# Finding the biaxial strain in the (0001) plane at which Na2HCl (R-3m) attains a chosen mean nearest-neighbour distance

The aim here is to find at which biaxial strain in the (0001) plane the mean nearest-neighbour distance of Na2HCl (R-3m) comes to 2.644 Å, within 0.002 Å. I answer this with revTPSS calculations in VASP 6.6.1. Calculations can be carried out only at the following settings: 0, +1, +2 and +3 %.

The first run, at 0 %, gave 2.599 Å. Given that stretching a crystal usually moves its atoms apart, and that the value so far was too low, the appropriate next setting was +1 %. At this setting I found 2.613 Å. A straight line through the last two runs reaches the target at about +3.2 %. The nearest available setting is +3 %, which gave 2.644 Å. This lies within the tolerance around the target of 2.644 Å, so I ended the search after three runs.